### Identification of a crystal with a given band gap from among crystals of space group P-4m2

Using LDA in Quantum ESPRESSO, the band gap is calculated for one candidate after another, in order to find which of 10 crystals of space group P-4m2 reaches 0.624 eV within 0.100 eV. The structures entering these calculations were taken from an earlier relaxation with PBEsol.

The following table gives the mean atomic mass of all candidates, as known beforehand.

```
candidate   mean atomic mass (u)
Ga2PN                      46.11
Li12MoTeN8                 19.04
HfGeO4                     52.52
Li12WMoN8                  21.60
ZrNbO4                     41.35
Nb2Co3Pt3                 118.48
ScNbO4                     33.64
HfSi3C4                    38.85
Mn4Co2SiGe                 54.79
ZrTiO4                     33.85
```

The choice is guided by earlier results for crystals of space group P-4m2: where the mean atomic mass is higher, the band gap mostly takes a smaller value.

The first crystal calculated is ZrNbO4, with a result of 0.000 eV. The value is too low. Taking Li12WMoN8 next, whose mean atomic mass is 21.60 u and thus lower, gives 2.853 eV. The last two results, joined by a straight line, point to a mean atomic mass of about 37.03 u. The nearest candidate left is HfSi3C4 (38.85 u), which gives 0.591 eV. This lies within the tolerance, and the crystal is accordingly the one sought.